Our question concerns TaNbWC3 (P3m1): for which strain along [0001] under uniaxial stress is its density equal to 12.63 g/cm³, within a tolerance of 0.01 g/cm³? We answer it by calculation, using VASP with r2SCAN. In the present case, a calculation can be run at -2.25, -1.5, -0.75 and 0 % only.

A first calculation is made at 0 %. The result is 12.51 g/cm³. The current value is too low. From physics we expect the following: stretching a crystal usually lowers its density. Following this, we continue with -1.5 % and obtain 12.59 g/cm³. If we draw a straight line through the last two runs, it meets the target at roughly -2.25 %. We therefore take the nearest available setting, -2.25 %, and obtain 12.63 g/cm³. With this result the target is met within the tolerance. In total the search required three runs.

The following table summarizes the runs discussed so far, arranged in the sequence in which they were performed.

| strain (%) | density (g/cm³) |
|---|---|
| 0 | 12.51 |
| -1.5 | 12.59 |
| -2.25 | 12.63 |